The goal is to find, among 11 crystals of space group R-3m, a crystal whose volume per atom is 17.05 Å³ to within 0.70 Å³. The volume per atom was computed with PBE in the unnamed code, candidate by candidate.

The table lists the mean atomic mass of each candidate, which was known beforehand:

```
candidate  mean atomic mass (u)
Si2Cl                        31
Na3F2                        21
Sn2Sb3Te2                   123
AlGa2Sb3                     89
Zr3H2                        55
Ta6Mo                       169
SiTe4H                       90
BiTe                        168
BeC2                         11
IrRuSi3                      76
NaVSe2                       58
```

Looking at earlier results for crystals of space group R-3m, those with a higher mean atomic mass tend to have a larger volume per atom. I used that to pick candidates.

The first candidate is Si2Cl, and its volume per atom comes out at 23.94 Å³.

Since the result is above the target, I picked a crystal with a lower mean atomic mass, BeC2 with 11 u, and got 6.40 Å³.

The linear estimate from the last two results is a mean atomic mass of about 23 u. Na3F2 comes closest among those left, with 21 u, and gives 17.17 Å³.

This crystal fits 17.05 Å³, which means the search is over after three runs.